## Matching a wanted lattice parameter b within crystals of space group P-1

Among 14 crystals of space group P-1, one with a lattice parameter b of 6.3134 Å, within 0.0700 Å, is sought. Candidates are calculated one at a time with SevenNet-0+D3(BJ) in SevenNet.

The table gives the mean atomic mass, already known, for every candidate.

```
candidate       mean atomic mass (u)
SbI3F8                         54.54
SbI3Cl2F6                      57.28
LiAgAu2Cl8                     66.03
LiAgAu2Br8                     95.67
CuSiH12N2O6                    10.35
Y2TaNbO8                       48.30
Li3AlMo2As2O14                 27.89
SbI3Cl8                        65.51
Bi3AsO7                        73.99
TaBi3O7                        83.63
ZrHfCl8                        55.33
PH2C8SF3                       14.54
LiAgAu2I8                     127.00
CuPbH12N2O6                    18.49
```

For crystals of space group P-1, earlier results link a higher mean atomic mass mostly to a larger lattice parameter b. The search uses this to choose candidates.

For LiAgAu2Cl8, the first candidate, the lattice parameter b is 6.4649 Å. This is too high, so a crystal with a lower mean atomic mass comes next: SbI3Cl2F6, with 57.28 u. It gives 6.2843 Å. The value falls inside the tolerance, so the search stops with this crystal.